The question was which of 11 crystals that contain arsenic has a minimum direct gap of 1.159 eV, to within 0.070 eV. I calculated the minimum direct gap for one candidate at a time with HSE03 in VASP 6.6.1. For the geometries, I used structures that had been relaxed with r2SCAN beforehand.

The mean atomic mass of each candidate, which was already available, is shown in the table that follows.

| candidate | mean atomic mass (u) |
|---|---|
| Zr2As2S (P-3m1) | 73 |
| Ga3SbAs2 (P3m1) | 80 |
| Al4GaAsP4 (R3m) | 38 |
| Ga6As5P (P3m1) | 69 |
| BaCd2As2 (P-3m1) | 102 |
| B2BiAs (P-4m2) | 76 |
| Ca4As2Se (P-6m2) | 56 |
| In5As4P (R3m) | 90 |
| AlAs (P4_2/mnm) | 51 |
| SrCaAsI (Pmm2) | 82 |
| AlTlAsP (R3m) | 84 |

For crystals that contain arsenic, previous results suggest that where the mean atomic mass is higher, the minimum direct gap is mostly smaller. I let that guide the search.

For Al4GaAsP4, the first candidate, the minimum direct gap came out as 2.531 eV. That is too high, so the next candidate had a higher mean atomic mass: Zr2As2S, at 73 u. It gave 1.289 eV. A linear estimate from the last two points suggests a mean atomic mass of roughly 77 u. The closest remaining candidate is B2BiAs at 76 u, which gave 1.150 eV. So this is the crystal in question, and the search ended after three runs.